The strain along [100] under uniaxial stress is sought at which Al2Ga2AsP3 (Pm) has a mean nearest-neighbour distance of 2.3998 Å, to within 0.0007 Å. The mean nearest-neighbour distance is calculated with PBE using SIESTA. Runs can be performed at -1.6, -0.8, 0, +0.8 and +1.6 %, and at no other setting.

Run 1 is made at 0 % and gives 2.4032 Å. It is known that stretching a crystal usually moves its atoms apart. As the value was too high, the search moved to −0.8 %, and the result was 2.3996 Å. This is within the tolerance, and the search was stopped after two runs.